At what biaxial strain in the (110) plane does Cs2YAgF6 (Fm-3m) reach a maximum zone-centre phonon frequency without LO shift of 488.0 cm⁻¹, to within 1.0 cm⁻¹? To find out, we run r2SCAN calculations in the unnamed plane-wave code at several settings. You can choose from 0, +1.5, +3 and +4.5 %. Other settings cannot be run.

Our first setting is 0 %, which gives 494.9 cm⁻¹.

With the first run at the end of the range already too high, every remaining candidate lies on one side. The workflow picks +3 % and obtains 481.9 cm⁻¹.

A linear estimate from the last two runs suggests +1.6 %. The nearest setting on offer is +1.5 %, and it gives 488.4 cm⁻¹.

This meets the target within the tolerance. The search took three runs in total.